# Target formation energy among crystals that contain titanium

Which of 11 crystals that contain titanium has a formation energy of -1.712 eV/atom, within 0.100 eV/atom? Candidates are calculated one at a time with PBEsol in GPAW.

Each candidate's mean nearest-neighbour distance, as obtained in earlier calculations, is given here.

| candidate | mean nearest-neighbour distance (Å) |
|---|---|
| TiCo2 (P6_3/mmc) | 2.434 |
| Hf2TiVO8 (Imm2) | 1.954 |
| TiPtGe (half-Heusler) | 2.564 |
| Zr2HfTi3Al2Ni (Amm2) | 2.666 |
| TiMo3 (Pm-3n) | 2.568 |
| TiPbSeO2 (Pmm2) | 2.149 |
| ZrTiV2Si4 (Pmmm) | 2.527 |
| CaTiO3 (R3m) | 1.979 |
| Ti3Co (Cu3Au type) | 2.739 |
| Mg2ZrTiO6 (R3) | 1.989 |
| TiNbAl6 (Cmmm) | 2.696 |

Among crystals that contain titanium, earlier results show that a larger mean nearest-neighbour distance mostly goes with a higher formation energy. This guides the choice of candidates.

Starting with Ti3Co, the result is -0.025 eV/atom.

The result lies above the target, so the search moves to a smaller mean nearest-neighbour distance. TiCo2, at 2.434 Å, gives -0.350 eV/atom.

This is too high, so the next candidate has a smaller mean nearest-neighbour distance: TiPbSeO2, with 2.149 Å. It gives -1.684 eV/atom.

The crystal therefore meets the target -1.712 eV/atom, which completes the search.